We searched for the strain along [001] under uniaxial stress that brings the density of Cr2SiO4 (Fddd) to 3.978 g/cm³ within 0.007 g/cm³, using SevenNet-l3i5 in SevenNet. The possible settings are -3, -1.5, 0, +1.5 and +3 %, and no others.

First result: 4.016 g/cm³, at 0 %. +1.5 % is run next, because the value is too high and stretching a crystal usually lowers its density. It gives 3.978 g/cm³. That is within tolerance, so no further run is needed. The search took two runs.